**Setting the Young's modulus of B2PN (P3m1) by shear strain between [11-20] and [1-100]**

Which shear strain between [11-20] and [1-100] gives B2PN (P3m1) a Young's modulus of 448 GPa? A deviation of up to 1 GPa is accepted. The Young's modulus is calculated with PBEsol in Quantum ESPRESSO 7.5. Runs are possible only at 0, +1.8, +3.6 and +5.4 %.

The first setting tried is +5.4 %. It yields 412 GPa. The result is too low, and the first run sat at the edge of the range. So only one direction is left. Running +1.8 % gives 444 GPa. That is closer, yet still short of the target. So we continue to 0 % and get 450 GPa. No setting meets the target of 448 GPa. The neighbouring settings 0 % and +1.8 % bracket it, but neither result is within the tolerance. The closer one is 0 %, with 450 GPa. A straight line between the two results reaches 448 GPa at about +0.6 %.